**On the choice of share of Pb replaced by Sn that gives FePdPb4 (I422) a desired density**

For FePdPb4 (I422), the aim is to find the share of Pb replaced by Sn at which the density comes to 9.0 g/cm³ within 0.2 g/cm³. Calculations with PBEsol, carried out in the unnamed plane-wave code, settle the matter. At our disposal are runs at the settings 0, 25, 50, 75 and 100 % and at no others, and it is within this set that the answer has to be found.

At 50 %, the starting point, the result is 10.8 g/cm³. Being too high, this calls for a change of setting, but its direction cannot be told from one run. A second run at 25 % gives 11.6 g/cm³. The last step went the wrong way, so the next run is made on the other side, at 100 %. It gives 9.1 g/cm³. That meets the target. The setting sought is 100 %, with a result of 9.1 g/cm³, found in three runs.

The table below summarises the full sequence of runs just described, from the first to the last.

| share replaced (%) | density (g/cm³) |
|---|---|
| 50 | 10.8 |
| 25 | 11.6 |
| 100 | 9.1 |